# Worked example: a target minimum direct gap among crystals that contain selenium

Exercise: which of 11 crystals that contain selenium has a minimum direct gap of 0.573 eV, within 0.030 eV? The minimum direct gap is calculated with optB88-vdW in SIESTA 5.4.2, one candidate at a time. The geometries come from an earlier relaxation with another method, rev-vdW-DF2.

The mean atomic mass of each candidate is already known:

```
candidate    structure  mean atomic mass (u)
ZrPtSe2S2         P3m1                 84.73
W3MoSe8           Pmm2                106.60
Sc2Ge2Se5        P-3m1                 70.00
ScGe2SbSe5        P3m1                 78.54
BiAs3Te4Se2        R3m                110.21
Sb2Se3            Pnma                 96.09
MoTeSe           P-3m1                100.84
Mo2Te3Se          P3m1                108.95
W2Mo2Te5Se3       P3m1                119.54
W4Te7Se           P3m1                142.29
Ge4Se3S         Pmc2_1                 69.94
```

For crystals that contain selenium, earlier results show that those with a higher mean atomic mass mostly have a smaller minimum direct gap, so the choice follows mean atomic mass.

The search begins with Ge4Se3S, giving 0.892 eV. Since the value is too high, Sb2Se3 follows, its mean atomic mass being higher at 96.09 u. It yields 0.885 eV. This is too high, so a crystal with a higher mean atomic mass comes next: W2Mo2Te5Se3, with a mean atomic mass of 119.54 u. It gives 0.730 eV. The result is above the target, so we move to a higher mean atomic mass and take W4Te7Se, at 142.29 u. Result: 0.579 eV. This crystal meets the tolerance and ends the search.